### A target formation energy among crystals that contain tungsten

This section searches 14 crystals that contain tungsten for a formation energy of −0.54 eV/atom within 0.02 eV/atom. Each candidate is calculated in turn with SevenNet-l3i5+D3(BJ) in SevenNet. The following table shows the volume per atom of each candidate, taken from earlier calculations.

```
candidate     structure  volume per atom (Å³)
W2Se3S            P-6m2                19.282
WS2                 R3m                17.317
WMo3Te2S6            Pm                18.996
WSeS                 Pm                18.592
W2TeSe2S           P3m1                20.306
WSnS4             P-6m2                19.408
WMoS4              Pmmn                17.439
WMo3Te2Se6           Pm                21.117
WS2            P6_3/mmc                17.517
WMoSe2S2             Pm                18.276
WMo3Te2Se4S2         Pm                20.410
WMoSe2S2             Cm                18.564
WMoSe4               Cc                19.822
W2Mo2SeS7          P3m1                17.714
```

Earlier results establish a rule that holds for crystals that contain tungsten: the volume per atom and the formation energy mostly rise together. This rule steers the search.

1. The search starts at WMo3Te2S6, whose formation energy is −0.77 eV/atom.
2. To bring the result up, we take a crystal with a larger volume per atom, namely WMo3Te2Se4S2 at 20.410 Å³. Its result is −0.61 eV/atom.
3. A straight line through the last two results puts the target at a volume per atom of about 21.029 Å³. Of the remaining candidates, WMo3Te2Se6 comes closest, with 21.117 Å³, and gives −0.54 eV/atom.

With this value within the tolerance, the search has found its crystal after three runs.